**Selecting from crystals of space group Pmc2_1 on the basis of formation energy**

Here 13 crystals of space group Pmc2_1 are searched for a formation energy of -2.0304 eV/atom, within 0.0700 eV/atom, with one candidate at a time calculated by PBE in VASP 6.6.1.

The mean nearest-neighbour distance of each candidate is known from earlier calculations and is listed below.

| candidate | mean nearest-neighbour distance (Å) |
|---|---|
| GaInP2 | 2.4327 |
| GaInAs2 | 2.5376 |
| SrMgC2O6 | 1.4988 |
| ZrGeO4 | 1.9508 |
| GaInAsP | 2.4610 |
| HfVCo2Si2 | 2.3829 |
| TaNbCu2S6 | 2.2920 |
| GaNi2As | 2.3616 |
| LiTeH | 2.0692 |
| MgZnO2 | 1.9878 |
| Ce2InCoAg | 2.7354 |
| HfNbCo2Si2 | 2.4251 |
| GaInSb2 | 2.7368 |

The choice is guided by earlier results for crystals of space group Pmc2_1: in these, a larger mean nearest-neighbour distance mostly comes with a higher formation energy.

To begin with, HfVCo2Si2 is calculated and yields -0.7089 eV/atom. That is too high, so a crystal with a smaller mean nearest-neighbour distance comes next: ZrGeO4, whose mean nearest-neighbour distance is 1.9508 Å. It gives -2.3713 eV/atom. By a linear estimate from the last two results, the target corresponds to a mean nearest-neighbour distance of about 2.0394 Å. The closest remaining candidate, LiTeH at 2.0692 Å, gives -0.4109 eV/atom. A straight line through the last two results puts the target at a mean nearest-neighbour distance of about 1.9714 Å. Of those left, MgZnO2 comes nearest (1.9878 Å), and it gives -2.0569 eV/atom. Since this is within the tolerance of the target value, this crystal is the one that was looked for, found after four runs.